**Searching crystals of space group P3m1 for a target net spin moment per atom**

Among 15 crystals of space group P3m1, we want one whose net spin moment per atom is 1.0 μB, within 0.1 μB. The net spin moment per atom is calculated for each candidate in turn, with SCAN in VASP 6.6.1. The crystal structures had been relaxed beforehand with PBE. Here is the density of states near the Fermi level of each candidate, taken from earlier calculations:

| candidate | DOS within 0.2 eV of the Fermi level (states/eV per atom) |
|---|---|
| MnFe2Pt | 0.90 |
| MnFe2Co | 1.01 |
| YScTi2O6 | 0.36 |
| TaCoRe | 0.70 |
| NiCu2Pt | 0.55 |
| Co7SiGe | 0.67 |
| MnFe2Ni | 0.93 |
| NiAg2Pt | 0.47 |
| Fe2NiPt | 0.90 |
| TaCrCo | 0.77 |
| FeRhBiAs | 0.69 |
| TaCrN2 | 0.38 |
| FeNi | 0.82 |
| TaCoMo | 0.93 |
| YbMnCrBi2 | 0.42 |

For crystals of space group P3m1, earlier results point to a trend: the density of states near the Fermi level and the net spin moment per atom mostly rise together. So a higher density of states near the Fermi level suggests a larger net spin moment per atom, and we pick accordingly. First up is NiAg2Pt, with a net spin moment per atom of 0.3 μB. That is too low, so we move to a crystal with a higher density of states near the Fermi level: Co7SiGe, at 0.67 states/eV per atom. It gives 1.2 μB. The result is above target, so a lower density of states near the Fermi level is called for. NiCu2Pt has 0.55 states/eV per atom and comes out at 0.3 μB. No hit this time. With a target of 1.0 μB and the rule we searched by, the density of states near the Fermi level we need lies between 0.55 states/eV per atom and 0.67 states/eV per atom, and none of the untried candidates falls inside it. This is after three runs. The closest value on record is Co7SiGe's, 1.2 μB.